The goal here is to find the pressure at which CsAu (CsCl type) has a mean nearest-neighbour distance of 3.489 Å, within 0.010 Å. We answer this with r2SCAN, using GPAW. The runs can only be made at the following settings: 0, 1, 2 and 4 GPa.

The search begins with a run at 0 GPa, which gives 3.711 Å. We know that pressure usually brings the atoms closer together. With the current value too high, this points to 2 GPa as the next setting, which gives 3.579 Å.

If we draw a straight line through the last two results, it meets the target at roughly 3.4 GPa. We use the closest setting, 4 GPa, and obtain 3.494 Å. This meets the tolerance, and the search finishes.